A search among films with (110) faces that contain tungsten for a given surface energy

The following question is considered: which of 9 films with (110) faces that contain tungsten has a surface energy of 2.54 J/m², within 0.07 J/m²? The surface energy is obtained with PET-MAD-S 1.6 in UPET 0.3.1, one candidate after another.

Earlier calculations provide the mean nearest-neighbour distance for every candidate. These values are collected in the following table.

| candidate | crystal structure | film | mean nearest-neighbour distance (Å) |
|---|---|---|---|
| WP2(110) | C2/m | 8.7 Å | 2.36 |
| WMo4(110) | I4/m | 4.9 Å | 2.57 |
| CuPt2W(110) | P4/mmm | 7.8 Å | 2.65 |
| NbWC2(110) | P4/mmm | 8.8 Å | 2.11 |
| VWGe4(110) | C2/m | 9.1 Å | 2.61 |
| Al4CuW(110) | Cmme | 9.0 Å | 2.51 |
| W6Mo(110) | C2/m | 8.7 Å | 2.62 |
| WMo6(110) | C2/m | 8.7 Å | 2.56 |
| Ta2W2Mo(110) | I4mm | 6.8 Å | 2.69 |

The selection makes use of the observation, from earlier results for films with (110) faces that contain tungsten, that a larger mean nearest-neighbour distance is mostly accompanied by a higher surface energy.

The calculation is first performed for Ta2W2Mo(110), yielding a surface energy of 3.07 J/m². The value is too high. The next candidate is therefore VWGe4(110), whose mean nearest-neighbour distance is smaller, at 2.61 Å, and for which 1.59 J/m² is obtained. A straight line through the last two results places the target at a mean nearest-neighbour distance of about 2.66 Å. Of the candidates left, CuPt2W(110) comes nearest, with 2.65 Å, and it gives 2.57 J/m². This crystal meets the target of 2.54 J/m² within the tolerance and is thus the one that was sought. The search required three runs.